Finding a suitable defect formation energy among point defects in crystals that contain indium

The aim is to find, among 11 point defects in crystals that contain indium, a crystal with a defect formation energy of 2.0 eV, allowing 0.3 eV. Calculations with SevenNet-l3i5+D3(BJ) in SevenNet 0.13.0 are done for one candidate after another. Earlier calculations provide the outward shift of the neighbours for all of the candidates, summarised in the table that follows.

```
candidate    crystal structure                                               defect  mean outward shift of neighbours (Å)
InSe                       R3m           Se vacancy (site 1 of 2), cell of 27 atoms                                −0.210
In3As2P                   P3m1  In vacancy (next to 3 As and 1 P), cell of 23 atoms                                −0.341
GaInSeS                  P-6m2                         Se vacancy, cell of 31 atoms                                −0.188
Ga3InSe4                  P3m1           Se vacancy (site 4 of 4), cell of 31 atoms                                −0.272
YSc3In2N6                 Pmm2    Sc-on-In antisite (site 2 of 2), cell of 24 atoms                                −0.039
Ga5InP6                     Cm            P vacancy (site 3 of 6), cell of 23 atoms                                −0.103
AlInCu2O4                P-3m1  O vacancy (next to 3 Al and 1 Cu), cell of 31 atoms                                 0.035
AlGaIn2Sb4                  Cm                         Al vacancy, cell of 31 atoms                                −0.307
Al2Ga5InN8               I-4m2           Ga vacancy (site 1 of 2), cell of 31 atoms                                 0.151
GaIn3Te2Se2               P3m1   Ga-on-Te antisite (next to 3 In), cell of 32 atoms                                −0.288
YSc3InN5                  Imm2           Sc vacancy (site 3 of 3), cell of 29 atoms                                 0.209
```

Within point defects in crystals that contain indium, earlier results link a larger outward shift of the neighbours to a higher defect formation energy in most cases, which offers a guide for the search. We begin with the Se vacancy in Ga3InSe4, for which the calculation gives 1.5 eV. Being below the target, this result leads us to the Se vacancy in InSe, which has a larger outward shift of the neighbours of −0.210 Å. The calculation returns 2.0 eV. The search thus ends with this crystal, which matches the target of 2.0 eV within the tolerance. In total it took two runs.